The question here is at which biaxial strain in the (110) plane the minimum direct gap of InP (zinc blende) reaches 0.553 eV, within 0.010 eV, and we answer it with vdW-DF-cx calculations in SIESTA 5.4.2. What we have to work with is a fixed set of settings, namely -1.2, 0, +1.2 and +2.4 %.

First we try 0 %. That gives 0.531 eV. We're too low, and we need a second point to see the trend, so we run at -1.2 %. The result is 0.557 eV. That result is within the tolerance, and the search ends. Between the runs, an interpolation puts the exact value of 0.553 eV at about -1.02 %.